# Matching a wanted elastic constant C44 within crystals that contain rhodium

We search 15 crystals that contain rhodium for an elastic constant C44 of 108.92 GPa, allowing 4.00 GPa. The elastic constant C44 of each candidate is computed separately with MACE-MPA-0 in MACE 0.3.16. For each candidate, the volume per atom is known from earlier calculations and is shown below.

| candidate | volume per atom (Å³) |
|---|---|
| NiRhRu2 (P3m1) | 13.31 |
| CoRh7Ru6 (P3m1) | 13.78 |
| CeIn3Hg2Rh (P-4m2) | 24.12 |
| Al4Rh (R-3m) | 15.48 |
| Co2RhW (P4/mmm) | 12.69 |
| CoNiRh4S8 (F-43m) | 16.26 |
| FeNi2Rh (F-43m) | 12.32 |
| NiRh2Ru (P3m1) | 13.32 |
| Ni2Rh7 (P-31m) | 13.63 |
| Al2RhIr (P4/mmm) | 13.57 |
| TiAlCuRh (P4mm) | 14.04 |
| In3Rh2 (P-3m1) | 19.92 |
| AlCo2Rh (R-3m) | 12.52 |
| AlCu6Rh (P-6m2) | 12.57 |
| BaSrRhO4 (I4mm) | 15.12 |

Earlier results for crystals that contain rhodium show that those with a larger volume per atom mostly have a lower elastic constant C44. This guides the choice of candidates. The first result, for Co2RhW, is 191.78 GPa. The result exceeds the target. We move to a larger volume per atom and take In3Rh2 (19.92 Å³), which yields 42.13 GPa. The straight line through the last two results reaches the target at a volume per atom of about 16.69 Å³. Next is CoNiRh4S8, whose volume per atom of 16.26 Å³ is nearest, and the result is 38.38 GPa. Contrary to the rule of thumb, the result for CoNiRh4S8 is further from the target. So the volume per atom does not fully determine the outcome. The search goes on. To raise the value, the next candidate has a smaller volume per atom. This is NiRhRu2 at 13.31 Å³, giving 108.66 GPa. That meets the target of 108.92 GPa within the tolerance. The search ends here, after four runs.